Here we search 8 elemental crystals for a Debye temperature of 486.7 K within 50.0 K. We run PBE calculations in SIESTA, one candidate after the other. Before starting, it helps to look at what is already known. The volume per atom of each candidate has been calculated before and is given below.

| candidate | volume per atom (Å³) |
|---|---|
| Au (hcp) | 18.3 |
| Mg (P6_3/mmc) | 22.9 |
| Au (I4/mmm) | 18.2 |
| Be (hcp) | 7.8 |
| Be (fcc) | 7.8 |
| Si (diamond) | 20.7 |
| Mg (C2/m) | 22.8 |
| C (diamond) | 5.8 |

Among elemental crystals, a larger volume per atom has mostly gone with a lower Debye temperature in earlier results. This tells us where to look first. Our first calculation is for C, with a result of 2193.4 K. That is too high, so we turn to a crystal with a larger volume per atom: Mg (C2/m), with 22.8 Å³. It gives 400.9 K. The result is below the target, so the next candidate should have a smaller volume per atom. We take Si, whose volume per atom is 20.7 Å³, and get 628.8 K. After three runs, the search ends without a match. The results so far, together with the rule that guided the search, place the wanted crystal at a volume per atom between 20.7 Å³ and 22.8 Å³, but none of the untried candidates falls in that range. The closest result was that of Mg (C2/m), at 400.9 K.